We look for the biaxial strain in the (001) plane that brings the band gap of RbI (CsCl type) to 3.293 eV within 0.010 eV, calculating with PBEsol in ABINIT 10.8.3. Within this protocol, a run can be made at each of -2, -1, 0, +1 and +2 %, and at no setting outside this list.

Starting at 0 %, the result is 3.389 eV.

A second run at +2 % is needed, as the value is too high and one point alone cannot show which way to go. It yields 3.207 eV.

From the last two results a linear estimate of +1.1 % follows. The nearest available setting to this is +1 %, which gives 3.298 eV.

This value satisfies the tolerance, so the protocol stops at this point.